## Finding the biaxial strain in the (0001) plane at which AlGaSbAs (R3m) reaches a target mean nearest-neighbour distance

This search targets a mean nearest-neighbour distance of 2.559 Å (within 0.002 Å) for AlGaSbAs (R3m) by varying the biaxial strain in the (0001) plane. All runs use PBE in CP2K 2026.2. The settings available to me were -2, -1, 0, +1 and +2 %, and I have no results in between.

A first calculation at 0 % results in 2.550 Å. At this point my result was too low. It is known that stretching a crystal usually moves its atoms apart, so the next setting I chose was +2 %, and it yielded 2.571 Å. Drawing a straight line through the two most recent results, I place the target at about +0.9 %. The calculation at +1 %, the closest setting available, yields 2.560 Å. This matches the target of 2.559 Å within the tolerance, so I stopped the search after three runs.